Question: what biaxial strain in the plane normal to [001] gives W (bcc) a volume per atom of 16.44 Å³, within 0.03 Å³? The runs below use r2SCAN as implemented in the unnamed plane-wave code. The settings I can compute are limited to 0, +0.5, +1, +1.5, +2, +2.5 and +3 %.

My first run is at +1.5 %. It gives 16.22 Å³. So far the result is too low. Because stretching a crystal usually gives it more volume, the next run used +3 %. It gives 16.53 Å³. Drawing a straight line through the last two results puts the target near +2.56 %. At +2.5 %, the nearest setting, I obtain 16.43 Å³. It matches the target of 16.44 Å³ within the tolerance. Search complete.

Table of runs, in order of execution:

| strain (%) | volume per atom (Å³) |
|---|---|
| 1.5 | 16.22 |
| 3 | 16.53 |
| 2.5 | 16.43 |